Search across 10 crystals that contain indium. Target longitudinal speed of sound: 4.38 km/s ± 0.10 km/s. Each candidate is run with r2SCAN in VASP.

For each candidate, mean nearest-neighbour distance is already known from earlier calculations:

```
candidate	structure	mean nearest-neighbour distance (Å)
TiInFeCo	F-43m	2.60
In4SbAsP2	P-42m	2.62
In4AsN3	P-43m	2.26
Al2InAs3	Imm2	2.48
AlInB2N4	P-4m2	1.74
InAgTeSe	I2_12_12_1	2.68
GaInBi2	P-4m2	2.81
In4CuAgAs2Te4	C222	2.64
GaIn2As3	P3m1	2.55
InBPN	P3m1	1.82
```

The choice follows a trend seen before in crystals that contain indium. A larger mean nearest-neighbour distance there mostly means a lower longitudinal speed of sound.

The first crystal calculated is In4AsN3, with a longitudinal speed of sound of 5.00 km/s.

Result too high. Next candidate Al2InAs3, mean nearest-neighbour distance 2.48 Å, larger than before. Result 5.25 km/s.

The result for Al2InAs3 moved away from the target, against the rule of thumb. Mean nearest-neighbour distance is not all that counts. Result too high. Next candidate In4CuAgAs2Te4, mean nearest-neighbour distance 2.64 Å, larger than before. Result 3.62 km/s.

Straight-line estimate for mean nearest-neighbour distance: 2.57 Å. Of the remaining crystals, GaIn2As3 (2.55 Å) comes closest. Result 4.32 km/s.

Match found after four runs: this is the crystal that was sought.